**Sn (I4_1/amd): finding the pressure that gives a chosen density**

Goal: find the pressure at which Sn (I4_1/amd) has a density of 7.654 g/cm³ (±0.030 g/cm³). All runs used r2SCAN in VASP. Runs are only available at 0, 1.5, 3 and 4.5 GPa.

The first run, at 0 GPa, gives 7.141 g/cm³. So far the result is too low. Because pressure raises the density, the setting moves to 3 GPa, which gives 7.501 g/cm³.

A straight line through the last two runs reaches the target at about 4.3 GPa. The nearest available setting is 4.5 GPa, which gives 7.659 g/cm³. That is within the tolerance, so the search stops here.

All runs, in the order they were made:

```
pressure (GPa)  density (g/cm³)
0                         7.141
3                         7.501
4.5                       7.659
```